Sought: the thickness of a film with (010) faces at which the density of states near the Fermi level of Ni2SiGe (P2_1/m) reaches 0.61 states/eV per atom, within 0.01 states/eV per atom. This is answered by calculations with PBEsol in VASP 6.6.1. Runs can be performed at the following settings only: 3.4, 5.1, 6.8 and 8.5 Å.

First, 6.8 Å is tried, giving 0.43 states/eV per atom. The result falls short of the target. To learn the direction, a second run is made at 3.4 Å. It gives 0.61 states/eV per atom. With this, the target of 0.61 states/eV per atom is matched within the tolerance. The search ends here.